Screening crystals of three elements for a target mean nearest-neighbour distance

Which of 9 crystals of three elements has a mean nearest-neighbour distance of 1.67 Å, within 0.06 Å, is determined by calculating the mean nearest-neighbour distance of one candidate at a time with MACE-MPA-0 in MACE 0.3.16. The following table lists the mean atomic mass, already known, for each candidate.

```
candidate         mean atomic mass (u)
SrCa2Te3 (Immm)                     92
Hf2CO6 (C222)                       52
Be3CuO4 (Amm2)                      19
Al2CoPt (P3m1)                      77
Cs3BiCl6 (Fm-3m)                    82
Al3GaSb4 (I-42m)                    80
Pb2SeS (Pmn2_1)                    131
HgPb4Te5 (C2/m)                    167
TaNb2N3 (R32)                       68
```

The selection relies on a trend seen in earlier results for crystals of three elements: a higher mean atomic mass mostly accompanies a larger mean nearest-neighbour distance.

SrCa2Te3 is calculated first. Its mean nearest-neighbour distance is 3.21 Å.

The result is too high. The next candidate therefore has a lower mean atomic mass: Be3CuO4, at 19 u, which gives 1.66 Å.

This lies within the tolerance, which identifies this crystal as the one sought.